Which of the crystals of space group P6_3mc that contain sulfur has the wanted band gap

Calculations with r2SCAN+rVV10 in VASP, one candidate at a time, should find which of 8 crystals of space group P6_3mc that contain sulfur has a band gap of 1.5 eV within 0.1 eV. The crystal structures come from an earlier relaxation with PBE+D3(BJ). The known mean atomic mass of all candidates appears in the following table.

```
candidate  mean atomic mass (u)
Al2SeS                    41.25
ReSeS                     99.08
ZrSeS                     67.42
SnS2                      60.94
WSeS                      98.29
TiSeS                     52.97
GaS                       50.89
MoSeS                     68.99
```

The choice follows a trend from earlier results for crystals of space group P6_3mc that contain sulfur: those with a higher mean atomic mass mostly have a smaller band gap.

1. The first candidate, ReSeS, gives 0.0 eV.
2. A lower mean atomic mass should raise the value, so we try TiSeS (52.97 u) and find 0.0 eV.
3. Too low, so we pick a crystal with a lower mean atomic mass, namely Al2SeS at 41.25 u. It yields 1.5 eV.

That matches the target of 1.5 eV, and the search stops after three runs.